## Which biaxial strain in the (0001) plane brings the strain normal to the plane of W2Mo3N5 (P-6m2) to a set value?

For W2Mo3N5 (P-6m2), find the biaxial strain in the (0001) plane that gives a strain normal to the plane of 0.52 %, to within 0.10 %. You compute each setting with PET-MAD-S 1.6 in UPET. You can run the calculation only at -1.6, -0.8, +0.8 and +1.6 %.

You start at +1.6 % and obtain -1.16 %. So far the result is too low. We know that a crystal that is stretched in a plane usually gets thinner across it. This tells us which side to search, and the next run uses +0.8 %, which gives -0.58 %. A linear estimate from the last two runs points to about -0.72 %. You take the closest setting, -0.8 %, and get 0.55 %. That meets the target within the tolerance. The search ends here, after three runs.